## Maximum zone-centre phonon frequency without LO shift across crystals of four elements: search for a target value

Goal: among 13 crystals of four elements, find one with a maximum zone-centre phonon frequency without LO shift of 660.9 cm⁻¹ within 20.0 cm⁻¹. Each candidate is calculated in turn with LDA using Quantum ESPRESSO 7.5. Listed below is the volume per atom for each candidate, taken from earlier calculations.

\begin{tabular}{lrr}
\hline
candidate & structure & volume per atom (Å³) \\
\hline
TiAlIrRu & F-43m & 13.449 \\
TiMnIrGe & F-43m & 12.793 \\
TiAlCuIr & F-43m & 13.402 \\
HfTiCN & P4/mmm & 10.537 \\
ZnCd2HgTe4 & P-4m2 & 31.644 \\
CaZnSeS & P3m1 & 24.890 \\
Mg2SiGeO6 & R3 & 9.038 \\
ScAlGa2N4 & Cmmm & 9.346 \\
ZrMnIrGe & F-43m & 14.246 \\
YScAlN3 & P3m1 & 10.980 \\
Sc2AlInN4 & P2/m & 10.577 \\
ZrPbSeO2 & P4/mmm & 18.119 \\
AlB2SbP2 & P3m1 & 16.261 \\
\hline
\end{tabular}

For crystals of four elements, a larger volume per atom has mostly gone with a lower maximum zone-centre phonon frequency without LO shift in earlier results. The choice is guided by that.

First up: Mg2SiGeO6, with a maximum zone-centre phonon frequency without LO shift of 746.7 cm⁻¹. That is too high, so a crystal with a larger volume per atom is next: YScAlN3, whose volume per atom is 10.980 Å³. It gives 672.9 cm⁻¹. That matches the target of 660.9 cm⁻¹, so this is the crystal the search was looking for. Total: two runs.